### Share of Sb replaced by As required for a target lattice parameter a in Al2InB3Sb6 (Cm)

The question considered is which share of Sb replaced by As brings the lattice parameter a of Al2InB3Sb6 (Cm) to 6.578 Å, with a tolerance of 0.030 Å. It is answered by PBEsol calculations in the unnamed code. Results exist for the settings 0, 16.7, 50, 83.3 and 100 % only. Intermediate settings were not computed.

The search begins at 83.3 %, where the result is 6.520 Å.

The value is too low, and a single point does not indicate the direction of change. A second run at 16.7 % gives 6.888 Å.

With the target enclosed by the runs at 16.7 % and 83.3 %, the next calculation is at 50 %, which gives 6.671 Å.

The search ends without a match. Settings 50 % and 83.3 % are neighbours, and their results bracket 6.578 Å, yet both fall outside the tolerance. Linear interpolation places the target at roughly 71 %. The nearest result is that of 83.3 %, namely 6.520 Å.